The objective is a maximum zone-centre phonon frequency without LO shift of 356.37 cm⁻¹ for Al2InAs3 (P3m1), to within 0.50 cm⁻¹, by adjusting the strain along [0001] under uniaxial stress. Each run is a PBEsol calculation in VASP 6.6.1. Only the following settings can be evaluated: 0, +0.8, +1.6 and +2.4 %.

The starting point is 0 %. The result there is 362.90 cm⁻¹.

The first run used the setting at one end of the available range, and its result was too high. Only settings on one side therefore remain, and the next run uses +1.6 %. It gives 356.07 cm⁻¹. This meets the tolerance, and the search is complete after two runs.